Candidates are drawn from 13 crystals of four elements, and for each in turn the minimum direct gap is calculated with PBE in CP2K. The aim is a value of 3.7 eV, within 0.1 eV.

The following table gives, for each candidate, the volume per atom as found in earlier calculations.

| candidate | structure | volume per atom (Å³) |
|---|---|---|
| BaCaZr2O6 | Imm2 | 14.434 |
| MgSnC2N4 | C2/m | 13.952 |
| Na2MgC2O6 | R-3 | 11.024 |
| NaLaSn2O6 | Fm-3m | 13.682 |
| CsLiTa2O6 | R3m | 13.726 |
| KLi6BiO6 | R-3m | 11.277 |
| Y2AlGaN4 | Pm | 14.895 |
| LuBi2ClO4 | P4/mmm | 17.251 |
| Mg2HfTiO6 | R3 | 11.229 |
| Na2LiSbI6 | P4/m | 40.168 |
| Al4Sb2AsP | Pmm2 | 26.079 |
| HfTiPb2O6 | I4/m | 13.348 |
| Cs2HfWCl6 | P-3m1 | 29.372 |

Within crystals of four elements, earlier work shows that a smaller minimum direct gap is mostly found together with a larger volume per atom, and candidates are chosen accordingly.

1. The first calculation, for NaLaSn2O6, yields 0.9 eV.
2. The result falls short of the target. The next candidate is therefore Na2MgC2O6, whose volume per atom is smaller at 11.024 Å³, and it yields 4.6 eV.
3. Drawing a straight line through the two latest results gives a volume per atom of roughly 11.671 Å³. KLi6BiO6, with 11.277 Å³, is nearest among those remaining and returns 1.4 eV.
4. The value lies below the target, so Mg2HfTiO6, whose volume per atom of 11.229 Å³ is smaller, is calculated next, giving 3.8 eV.

With the target of 3.7 eV met within the tolerance, the search ends here, after four runs, with this crystal.